**Determination of the share of Te replaced by Se at which PbTe (rock salt) reaches a target lattice parameter a**

This search determines the share of Te replaced by Se that brings the lattice parameter a of PbTe (rock salt) to 6.568 Å, within 0.020 Å. Calculations use PBE and are performed in ABINIT 10.8.3. Runs are available only at the following settings: 0, 25, 50, 75 and 100 %.

The first run is made at 100 % and gives 6.218 Å.

First run: boundary setting, value too low. Consequently only one direction is open. The next run, with 50 %, returns 6.406 Å.

From a linear estimate the target lies at about 7 %. At 0 %, the nearest available setting, the value is 6.567 Å.

The tolerance is met. No further runs are made.

The table records each run in the sequence in which it was performed.

| share replaced (%) | a (Å) |
|---|---|
| 100 | 6.218 |
| 50 | 6.406 |
| 0 | 6.567 |